## Setting the strain normal to the plane of RhRu11 (Amm2) through the biaxial strain in the (010) plane

For RhRu11 (Amm2), the aim is to find the biaxial strain in the (010) plane at which the strain normal to the plane becomes 0.751 %, within 0.200 %. This was done with PBEsol, using the unnamed plane-wave code. I should say that runs are possible at -2.4, -1.2, +1.2 and +2.4 % and at nothing in between.

The first run, at +1.2 %, gave -0.709 %. Up to now the value is too low. It is known that a crystal that is stretched in a plane usually gets thinner across it. Following that, the search moves on to -1.2 %, where the result is 0.805 %. That meets the target within the tolerance, so there was no need to go further. In all, the search used two runs. Between the runs, an interpolation puts exactly 0.751 % at about -1.11 %.